I look for the share of P replaced by Br that gives ZnSnP2 (I-42d) a gap between filled and empty levels of 1.0 eV, within 0.1 eV. Method: HSE06, run in the unnamed code. I have no settings other than 0, 5, 12.5 and 25 % to work with.

At 12.5 % the result is 0.7 eV. The result is too low. With only one point I do not know which way to move, so I run 25 %: 0.6 eV. The step went the wrong way. At 5 %, on the other side, I get 1.0 eV. That meets the target of 1.0 eV, and I end the search.